Using UPET with PET-OMat-S, I determine at which strain along [0001] under uniaxial stress the volume per atom of Al3Ag2 (P-3m1) is 18.062 Å³, to within 0.020 Å³. The protocol allows runs at -4.5, -3, -1.5 and 0 % and at no other settings.

I begin with a run at -1.5 % and obtain 18.165 Å³. So far the value is too high. It is known that stretching a crystal usually gives it more volume. I therefore choose -4.5 % as the next setting and obtain 17.961 Å³. A straight line through the last two runs reaches the target at about -3.0 %. The nearest available setting is -3 %, which gives 18.061 Å³. This is within the tolerance, so I stop here.